Among 8 crystals that contain aluminium, one with a band gap of 1.0 eV (tolerance 0.1 eV) is wanted. Candidates are calculated singly with WC in FLEUR. The geometries used here were relaxed with PBEsol in a separate step. The mean atomic mass is available for each candidate beforehand:

| candidate | structure | mean atomic mass (u) |
|---|---|---|
| GaAlP2 | P3m1 | 39.66 |
| AlGa2N3 | P3m1 | 34.74 |
| AlCoNiCu | I-4m2 | 52.04 |
| ScAlN2 | P4/mmm | 24.99 |
| AlW | Cmmm | 105.41 |
| Al2GaSb3 | P3m1 | 81.49 |
| Al8NiCuMo2 | P4/mmm | 44.17 |
| GaAl3N4 | Pm | 25.84 |

Previous results for crystals that contain aluminium show mean atomic mass and band gap moving in opposite directions in most cases, with a higher mean atomic mass usually paired with a smaller band gap. This guides the selection. Starting with AlCoNiCu, we obtain a band gap of 0.0 eV. Too low. The next candidate, GaAl3N4, has a lower mean atomic mass of 25.84 u and gives 3.5 eV. A straight line through the last two results puts the target at a mean atomic mass of about 44.55 u. Of the remaining candidates, Al8NiCuMo2 comes nearest (44.17 u) and gives 0.0 eV. Joining the last two results by a straight line gives a mean atomic mass of about 38.93 u. GaAlP2, with 39.66 u, is nearest among those left and yields 1.4 eV. No untried candidate has a mean atomic mass between 39.66 u and 44.17 u, which is where the results and the search rule place the wanted crystal. The search therefore stops after four runs. Of all results, the one for GaAlP2 came closest, at 1.4 eV.